Here the pressure is varied until the change in volume per atom of CdSnSbI (Pmmn) lies within 0.200 % of -5.345 %. Every run uses PBE+D3(BJ) and the program VASP. It should be borne in mind that the computations are limited to 0.5, 1, 1.5 and 2 GPa.

At 1.5 GPa the calculation gives -4.121 %.

Too high so far. To learn which way the value moves, we add a run at 2 GPa, which yields -5.221 %. The value is now close enough to -5.345 %, and no further runs are needed.